Target: a density of 3.62 g/cm³ for CaCO3 (Pnma), within 0.10 g/cm³. Parameter: share of Ca replaced by Cd. Method: MACE-MPA-0 in MACE. Only the settings 0, 25, 50, 75 and 100 % can be run.

Run 1 at 75 % gives 4.09 g/cm³.
The value lies above the target. To fix the direction, a further run at 50 % is made. It gives 3.57 g/cm³.
This meets the target of 3.62 g/cm³ within the tolerance, and the search stops here.